The task is to determine at which biaxial strain in the (11-20) plane the band gap of CaMg2BiP (P3m1) comes to 0.40 eV within 0.02 eV. Each run is a PBE calculation in GPAW. Before these calculations, the structures were relaxed with PBEsol, a different method. In this exercise the calculations can be carried out only at the settings 0, +1.2, +2.4 and +3.6 %, so the answer must be chosen from among these values.

Our first run is made at +1.2 %, and it gives 0.54 eV. The value is above the target. Since one run alone does not show the direction, we try +3.6 % next and obtain 0.23 eV. The straight line through the two latest runs meets the target at about +2.3 %. Taking the nearest available setting, +2.4 %, we find 0.40 eV. This is within the tolerance of the target, so the search ends here.